This search looks for the strain along [010] under uniaxial stress that gives Si2Ge9Sn (Cm) a density of 4.721 g/cm³, within 0.008 g/cm³. Each run is a calculation with PET-OMat-S in UPET. Runs were possible at a fixed set of values, namely 0, +1.5, +3 and +4.5 %.

At 0 %, the first calculation yields 4.741 g/cm³.
The result is too high. Basic physics says that stretching a crystal usually lowers its density. This makes +3 % the sensible next setting. It returns 4.657 g/cm³.
Between 0 % and +3 %, the value crosses the target. The next step is +1.5 %, within that interval. It returns 4.699 g/cm³.
The two neighbouring settings 0 % and +1.5 % enclose the target of 4.721 g/cm³. Yet neither result lands within the tolerance. There is no setting in between to try. The best available is 0 %, at 4.741 g/cm³. A linear estimate places the target near +0.7 %.